# Target volume per atom of AgGaS2 (I-42d): search over the biaxial strain in the (001) plane

At which biaxial strain in the (001) plane does AgGaS2 (I-42d) reach a volume per atom of 20.69 Å³, within 0.01 Å³? This is answered with LDA calculations in GPAW. Only the settings -1, 0, +1 and +2 % are available for calculation.

At 0 %, the first run yields 20.51 Å³. The last result was too low. The relevant physical fact is that stretching a crystal usually gives it more volume. Accordingly, +2 % was chosen next. This run gave 20.69 Å³. The target is met within the tolerance. The search ends with this run.